For Zr2Nb2MoC5 (R-3m), the mean nearest-neighbour distance depends on the biaxial strain in the (11-20) plane. The aim is a mean nearest-neighbour distance of 2.261 Å, within 0.001 Å. We calculate it with PBE in VASP 6.6.1. Runs are possible at -1.5, 0, +1.5 and +3 %, and at no other setting.

The search starts at 0 %, which gives 2.259 Å. So far the result is too low. It is known that stretching a crystal usually moves its atoms apart. The search therefore moves to +1.5 %. The value there is 2.265 Å. The settings 0 % and +1.5 % are neighbours, and the target of 2.261 Å lies between their results. Neither result is within the tolerance. The closest is 0 %, with 2.259 Å. A straight line between the two results reaches the target at about +0.5 %.